# Choosing the share of Ge replaced by Si for Ge3N4 (I-43d) to reach a set density

Which share of Ge replaced by Si gives Ge3N4 (I-43d) a density of 5.8 g/cm³, within 0.1 g/cm³? To find out, we ran r2SCAN calculations in the unnamed code at several settings. We were able to run the calculations at 0, 16.7, 50, 83.3 and 100 %, and at no other settings.

A first calculation at 100 % gives a value of 3.5 g/cm³.
Since the value from the first run is too low and that run already used the end of the range, every remaining candidate lies on one side. The next candidate, 83.3 %, gives 3.9 g/cm³.
From a straight line through the latest two values, the target falls at roughly 4 %. Running the nearest setting, 0 %, gives 5.8 g/cm³.
Since this matches the target of 5.8 g/cm³ within the tolerance, no further runs are needed.